A target Debye temperature among crystals of the Cu3Au type

Among 12 crystals of the Cu3Au type, we look for one whose Debye temperature is 179.11 K, allowing 20.00 K. Each candidate's Debye temperature is calculated in turn using PET-OMat-S in UPET. We begin from the mean nearest-neighbour distances obtained in earlier calculations, shown for each candidate in the table that follows.

\begin{tabular}{lr}
\hline
candidate & mean nearest-neighbour distance (Å) \\
\hline
Co3Ir & 2.56 \\
ZrIr3 & 2.81 \\
Cu3Ag & 2.66 \\
AuPt3 & 2.84 \\
RhRu3 & 2.69 \\
VRu3 & 2.69 \\
PrTl3 & 3.44 \\
PdRh3 & 2.73 \\
MnPt3 & 2.77 \\
VAu3 & 2.92 \\
Co3Ru & 2.54 \\
MnCo3 & 2.44 \\
\hline
\end{tabular}

Since earlier results for crystals of the Cu3Au type show that a larger mean nearest-neighbour distance mostly comes with a lower Debye temperature, we choose the next candidate with this in mind.

Co3Ir is calculated first, and its Debye temperature is 406.16 K. The value is too high. A larger mean nearest-neighbour distance should help, so we take VAu3, whose mean nearest-neighbour distance is 2.92 Å, and obtain 115.55 K. A linear estimate based on the last two results gives a mean nearest-neighbour distance of about 2.84 Å, and AuPt3, with 2.84 Å, is closest among the remaining candidates. Its result is 184.72 K. This crystal satisfies the target of 179.11 K, which ends the search.